One candidate at a time, calculations with mBJ in VASP determine the band gap until one of 10 crystals that contain tin gives 0.5 eV within 0.1 eV. The geometries rest on a prior relaxation with PBE, a different method from the one used for the values.

The following table lists the mean atomic mass of each candidate, which is already known.

```
candidate	structure	mean atomic mass (u)
Sn2CO6	C222	38
SnPb3Se4	Cmmm	132
SiGe3Sn4N8	P1	52
Si3GeSn2N8	Pm	36
Si2GeSn3S12	P1	48
Sn2Se3S	R-3m	84
SnSiO4	P-42_1m	35
SnO2	Pbcn	50
Ti2SnO6	C222	34
SrSnO3	cubic perovskite	51
```

In earlier results for crystals that contain tin, the band gap is mostly smaller when the mean atomic mass is higher. The candidates are chosen with this in mind.

1. The first candidate is SnO2. Its band gap is 2.5 eV.
2. The value is too high, so Sn2Se3S, with a higher mean atomic mass of 84 u, comes next and gives 1.0 eV.
3. Too high. A candidate with a higher mean atomic mass follows, namely SnPb3Se4 at 132 u, and yields 0.5 eV.

The crystal therefore fits the target, which ends the search.